The task is to find, among 15 films that contain tin, a crystal whose work function is 4.488 eV, with a tolerance of 0.030 eV. Each candidate is calculated in turn using PBEsol in the unnamed code.

Previous calculations provide the mean nearest-neighbour distance of each candidate, and the table below gathers them together.

| candidate | crystal structure | film | mean nearest-neighbour distance (Å) |
|---|---|---|---|
| HfSn2(0001) | P6_222 | 12.6 Å | 2.952 |
| CoRu2Sn(110) | Heusler | 4.3 Å | 2.484 |
| CoCu2Au3Sn6(10-10) | P-3m1 | 3.6 Å | 2.624 |
| CuSn4(110) | – | 8 Å, Sn at the surface | 2.653 |
| Th5Sn2Pb3(11-20) | – | 9 Å, Sn at the surface | 3.276 |
| Fe3Sn(0001) | P6_3/mmc | 4.3 Å | 2.453 |
| Sn4As3(10-11) | R-3m | 10.6 Å | 2.741 |
| Pt2Sn3(0001) | P6_3/mmc | 19.5 Å | 2.719 |
| Rh2Sn(010) | Pnma | 6.3 Å | 2.619 |
| AlSn2Bi3(001) | – | 10 Å, Al at the surface | 2.917 |
| CuAg2Sn(100) | Pmn2_1 | 6.9 Å | 2.784 |
| AuSn2(001) | Pbca | 11.8 Å | 2.704 |
| Al2Cu2Sn(010) | – | 9 Å, Sn at the surface | 2.551 |
| CuSn(10-10) | NiAs type | 14.3 Å | 2.561 |
| MgNi2Sn(110) | Heusler | 6.5 Å | 2.555 |

Since earlier results for films that contain tin show the work function mostly to be smaller when the mean nearest-neighbour distance is larger, the candidates are chosen with this in mind.

First, AuSn2(001) is calculated, giving 4.351 eV.

As the result lies below the target, the next choice is Rh2Sn(010), with a smaller mean nearest-neighbour distance of 2.619 Å. It gives 4.681 eV.

From the last two results, a straight line suggests a mean nearest-neighbour distance of about 2.669 Å. The remaining candidate closest to this is CuSn4(110) (2.653 Å), giving 4.114 eV.

The result is below the target. We therefore move to a smaller mean nearest-neighbour distance and take CoCu2Au3Sn6(10-10) (2.624 Å), which gives 4.476 eV.

This crystal is therefore the one we were looking for, and no further candidates need checking.